Which biaxial strain in its plane gives ScSbSe3 (single layer) a mean nearest-neighbour distance of 2.7244 Å? A deviation of up to 0.0010 Å is accepted. The mean nearest-neighbour distance is calculated with PET-OMAD-S in UPET. Calculations can be done for -0.8, 0, +0.8 and +1.6 % and for no other setting.

Start at 0 %. This gives 2.7111 Å.

Current value: too low. Because stretching a crystal usually moves its atoms apart, we move to +0.8 %. Result: 2.7176 Å.

The linear estimate from the last two runs is about +1.64 %. We take +1.6 %, the nearest available, and obtain 2.7242 Å.

That is within the tolerance, so no further run is needed. Total: three runs.

The runs, in the order they were carried out, are collected here.

```
strain (%),mean nearest-neighbour distance (Å)
0,2.7111
0.8,2.7176
1.6,2.7242
```